The pressure is adjusted until the lattice parameter c of Cd3Hg2Te5 (R3m) lies within 0.040 Å of 56.821 Å. Each run uses PBE as implemented in VASP 6.6.1. Runs could be carried out at 0, 0.5, 1 and 1.5 GPa and at no other setting.

At 0 GPa, the result is 57.358 Å. The last result was too high. The correction follows from the fact that pressure usually shortens the lattice parameters. The next run was made at 0.5 GPa. This gave 57.091 Å. A straight line through the last two runs reaches the target at about 1.01 GPa. The nearest available setting is 1 GPa, which gives 56.839 Å. With this result, the target of 56.821 Å is met within the tolerance. The search is complete.

For reference, the following table gathers the runs in their original order.

```
pressure (GPa)   c (Å)
0               57.358
0.5             57.091
1               56.839
```